Target for MgZnSn6O8 (single layer): a minimum direct gap of 2.616 eV, within 0.010 eV. I vary the biaxial strain in its plane and calculate each setting with PBEsol in Quantum ESPRESSO 7.5. Runs are possible at 0, +1, +2 and +4 % only, so I have to work with those points.

At +1 % the first run gives 2.688 eV.

The value is above the target, but one point is not enough to know which way to go. At 0 % I get 2.746 eV.

The linear estimate from the last two runs is about +2.2 %. Nearest setting available: +2 %. Result: 2.623 eV.

That is within the tolerance, so I stop here after three runs.